Exercise: which of 10 crystals of space group Cm has a volume per atom of 21.519 Å³, within 0.700 Å³? The volume per atom is calculated one candidate at a time with PBEsol in the unnamed plane-wave code. For all candidates, the mean atomic mass is available beforehand:

```
candidate      mean atomic mass (u)
In7AsP6                          76
GaSb3P4                          70
Cd3Hg3Te3SeS2                   122
ZnCuSi2O6                        28
Al2InB3SbAs5                     58
AlGa2InAsN3                      50
Si5Ge2C5                         29
Ga8In2Sb5As5                     89
Zr2Ti3MoN6                       42
Zr2HfTiSi8                       53
```

The choice is guided by a trend seen in earlier results for crystals of space group Cm: a higher mean atomic mass mostly comes with a larger volume per atom. For Si5Ge2C5, the first candidate, the calculation gives 15.579 Å³. This is too low, so a crystal with a higher mean atomic mass is tried next: Zr2HfTiSi8, whose mean atomic mass is 53 u. It gives 15.616 Å³. The result falls short of the target. We therefore choose GaSb3P4, whose mean atomic mass is higher (70 u), and obtain 21.286 Å³. The search therefore ends with this crystal.